At what biaxial strain in the (0001) plane does BeSe (wurtzite) arrive at an in-plane stress of -4.819 GPa, give or take 0.700 GPa? The search below answers this with PBEsol calculations in VASP. Because runs can only be performed at -3, -1.5, +1.5 and +3 %, the question comes down to choosing among these settings.

At -3 %, the opening run comes out at -6.490 GPa. It is known that more stretching needs more tensile stress. Since the value found so far is too low, the search shifts accordingly to +1.5 %, where the result is 2.700 GPa.

On a linear estimate, the target lies at about -2.2 %. The nearest setting that can be used is -1.5 %, and it gives -3.056 GPa. In the end no setting hits the mark. The neighbouring settings -3 % and -1.5 % give results that bracket the target of -4.819 GPa, yet neither falls within the tolerance. The closer of the two is -3 %, at -6.490 GPa, and a straight line between the two results would reach the target at roughly -2.3 %.